At which biaxial strain in the (001) plane does the density of NaBr (rock salt) come to 3.117 g/cm³, within 0.010 g/cm³? The question was answered with PBEsol calculations carried out in Quantum ESPRESSO. Runs are available at 0, +1.5, +3 and +4.5 % and at no other settings, which means the setting in question can only be one of these.

The initial run is made at +1.5 % and gives 3.194 g/cm³. It is known that stretching a crystal usually lowers its density. With the current value too high, this pointed the search toward +3 %, and the run there gave 3.120 g/cm³. That is close enough to 3.117 g/cm³ to fall within the tolerance, and no further runs were needed.